This search looks for the pressure that gives SiSn3O8 (P2/m) a minimum direct gap of 4.39 eV, to within 0.05 eV. Each run is an HSE06@PBE calculation in GPAW. Before the calculations, all structures were relaxed with r2SCAN. Runs can be made at 0, 5, 10 and 20 GPa only.

A first calculation at 0 GPa yields 3.30 eV. A result that is too low at an extreme setting leaves settings on one side only. The search therefore continued with 5 GPa. This run gave 3.57 eV.

A linear estimate from the last two runs puts the target near 20.2 GPa. The closest setting is 20 GPa, which gives 4.38 eV. The value is within the tolerance of the target, so the search stopped.